# Identifying a crystal with a prescribed ionisation energy among films that contain magnesium

We searched among 12 films that contain magnesium for one with an ionisation energy of 6.965 eV, within 0.070 eV, calculating the ionisation energy with LDA in VASP for one candidate at a time. The candidates and their band gap, taken from earlier calculations, are summarised in the following table.

```
candidate	crystal structure	film	band gap (eV)
Mg4SiGe(101)	P4/mmm	10.9 Å	0.4
MgSiO3(11-20)	R-3	4.7 Å	3.9
MgZn2S3(010)	Cm	5.7 Å	2.5
MgZn2CdO4(11-20)	P3m1	6.5 Å	1.5
MgSe(001)	rock salt	13.6 Å	1.7
MgSnN2(11-20)	R3m	8.4 Å	0.2
MgZnO2(11-20)	R-3m	4.5 Å	0.3
MgZn3O4(11-20)	P3m1	8.0 Å	1.7
Mg3ZnO4(11-20)	P3m1	8.0 Å	2.3
MgCd3O4(110)	–	14 Å, Mg at the surface	0.4
MgCdTe2(11-20)	P3m1	9.1 Å	2.0
Mg2ZnCdO4(11-20)	P3m1	8.2 Å	1.6
```

Earlier results for films that contain magnesium show that those with a larger band gap mostly also have a higher ionisation energy, and this trend guided the choice among the candidates.

The search started with MgCdTe2(11-20), whose ionisation energy comes out as 5.816 eV. As the value lies below the target, the search continued with MgSiO3(11-20), which has a larger band gap of 3.9 eV and gives 6.956 eV. This crystal is therefore the one sought, and the search ended after two runs.